Our task is to find the biaxial strain in the (001) plane that brings the mean nearest-neighbour distance of NbP (I4_1md) to 2.4805 Å, within 0.0020 Å. Each trial is a calculation with MACE-MPA-0, run in MACE. The available settings are limited to -3, -2, -1 and 0 %. Other settings cannot be computed.

The first run, at -1 %, gives 2.5046 Å. Here the result is too high. Since stretching a crystal usually moves its atoms apart, we can tell where to look rather than guess. The next run uses -2 %, and it yields 2.4919 Å. Drawing a straight line through the last two results, we expect the target near -2.9 %. We run at -3 %, the closest setting available, and obtain 2.4809 Å. This meets the target of 2.4805 Å within the tolerance. The search took three runs.

The table below lists every run described above, in the order in which it was made.

```json
[
  {"strain (%)": -1, "mean nearest-neighbour distance (Å)": 2.5046},
  {"strain (%)": -2, "mean nearest-neighbour distance (Å)": 2.4919},
  {"strain (%)": -3, "mean nearest-neighbour distance (Å)": 2.4809}
]
```